This search covers 8 crystals of space group P3m1 and looks for a volume per atom of 14.4 Å³ within 0.4 Å³, using r2SCAN+rVV10 as implemented in VASP 6.6.1 for one candidate after another. Below is the mean atomic mass of each candidate, known before the search starts.

```
candidate	mean atomic mass (u)
Zr3CoNi2Si3	59.4
Si4GePb2C5	55.0
GaH2N	21.4
GaB3As2N2	35.0
HgSiPN	68.4
PtSeS	102.0
InAgAsCl	83.3
MgCdHgS3	72.2
```

A useful guide for crystals of space group P3m1: in earlier results, a higher mean atomic mass mostly came with a larger volume per atom. We choose candidates with this in mind.

For GaB3As2N2, the first candidate, the volume per atom is 13.4 Å³.

The result is below the target. We move to a higher mean atomic mass and pick Si4GePb2C5 (55.0 u), which gives 14.4 Å³.

This is close enough to the target of 14.4 Å³, and the search ends with this crystal after two runs.